The search ran over 13 films that contain copper, looking for a maximum atomic spin moment of 2.71 μB within 0.09 μB. Candidates were calculated one after another with PBEsol in Quantum ESPRESSO 7.5.

Here is the mean nearest-neighbour distance for each candidate, as known from earlier calculations.

\begin{tabular}{lrrr}
\hline
candidate & crystal structure & film & mean nearest-neighbour distance (Å) \\
\hline
FeCu3(110) & – & 10 Å, Fe at the surface & 2.49 \\
CuRu3(111) & Cu3Au type & 6.5 Å & 2.60 \\
Ni3Cu2(110) & I4/mmm & 5.2 Å & 2.43 \\
NiCuRu(010) & Imm2 & 7.2 Å & 2.48 \\
CoCuPt(11-20) & P3m1 & 5.3 Å & 2.41 \\
Ni3Cu2Au3(111) & – & 9 Å, Ni at the surface & 2.52 \\
NiCu(10-10) & R-3m & 3.6 Å & 2.38 \\
AlCo2Cu3(11-20) & – & 7 Å, Al at the surface & 2.41 \\
SrFeCuO3(010) & Amm2 & 7.9 Å & 1.96 \\
CrFeNiCu(110) & P4mm & 3.4 Å & 2.34 \\
CoCu(10-10) & NiAs type & 8.5 Å & 2.41 \\
CoCuAg(001) & – & 11 Å, Ag at the surface & 2.45 \\
CrCuS2(11-20) & R3m & 5.2 Å & 2.23 \\
\hline
\end{tabular}

Earlier work on films that contain copper had shown that a larger mean nearest-neighbour distance mostly meant a smaller maximum atomic spin moment, so we chose accordingly.

1. We started with NiCuRu(010), which gave 0.61 μB.
2. With the result below the target, we chose CrCuS2(11-20), which had a smaller mean nearest-neighbour distance at 2.23 Å, and got 2.73 μB.

So this crystal was the one, and the search ended.